## Searching among crystals that contain iron for a chosen shear modulus

Which of 15 crystals that contain iron has a shear modulus of 69.6 GPa, within 1.0 GPa? To answer this, the shear modulus of one candidate after another is calculated with MEAM in LAMMPS. For each candidate, the volume per atom has been computed before. The following table lists these values.

```
candidate    structure  volume per atom (Å³)
FeCoNi            C2/m                 11.32
FeCoNi            I4mm                 11.34
CrFeNi2           P4mm                 11.47
Mn2Fe4CoNi        Pmmm                 11.67
Fe6Co5Ni          Pmmm                 11.63
Fe3CoNi8          Pmmm                 11.24
MnFe2CoNi8        C2/m                 11.26
MnFeNi2           Pmmm                 11.60
Fe4CoNi3          P4mm                 11.45
MnFeNi2           P4mm                 11.56
MnFe2Ni9         P-3m1                 11.26
MnFeCo6          Fm-3m                 11.25
MnFeCoNi5         Pmm2                 11.27
Fe2Co2Ni          C2/m                 11.45
MnFe2Co2Ni7       Amm2                 11.27
```

Earlier results for crystals that contain iron show that those with a larger volume per atom mostly have a lower shear modulus. This trend guides the choice of the next candidate.

The search starts with MnFeCo6. Its calculated shear modulus is 79.4 GPa. To bring the value down toward the target, we move to a larger volume per atom with FeCoNi (I4mm), whose volume per atom is 11.34 Å³. Its result is 70.2 GPa. That value is close enough to the target of 69.6 GPa, so this crystal is the one sought.